Tuning the volume per atom of PdF2 (rutile) by isotropic strain

The question is at which isotropic strain the volume per atom of PdF2 (rutile) reaches 14.85 Å³, within 0.10 Å³. We answer it with PBEsol calculations in the unnamed code. Keep in mind that the calculations are available at -1.6, 0, +3.66 and +4.56 % and at no other settings.

We start at 0 %. This gives 13.39 Å³. The current value is too low, and a stretched lattice has more volume per atom. This points to +4.56 % as the next setting. The run gives 15.30 Å³.

The last two runs suggest, by a straight line, a setting of about +3.49 %. At +3.66 %, the closest available, the result is 14.91 Å³. This is acceptably close to the target of 14.85 Å³, so the search is complete.